Finding the pressure that gives SrSe (rock salt) a chosen minimum direct gap

We want to know at which pressure the minimum direct gap of SrSe (rock salt) reaches 4.00 eV, within 0.01 eV. We answer this with G0W0@PBE calculations in VASP 6.6.1. Before these calculations, all structures were relaxed with a different method, r2SCAN. Runs are available at 0, 1, 2 and 4 GPa and at no other settings.

The first run, at 0 GPa, gives 4.20 eV. With the first run at a limit of the range and its value too high, the remaining choices all lie on one side. The run at 2 GPa yields 4.10 eV. From the last two results, a linear estimate places the target at roughly 4.0 GPa. The run at 4 GPa, the nearest available setting, yields 4.00 eV. The result is close enough to the target of 4.00 eV, and no further runs are needed.